## Finding the pressure that gives MgS (rock salt) a set lattice parameter a

We want the pressure at which the lattice parameter a of MgS (rock salt) reaches 5.0756 Å, within 0.0100 Å. PBEsol calculations in VASP answer this. Only a fixed set of settings is available: 0, 5, 10 and 15 GPa.

We start at 15 GPa. The result is 4.9390 Å. Here pressure usually shortens the lattice parameters. Our result is too low, so 5 GPa is the sensible next step. It yields 5.0820 Å. This lies within the tolerance of the target, so the search ends. To hit 5.0756 Å exactly, the setting would be about 5.45 GPa, by interpolation between the runs.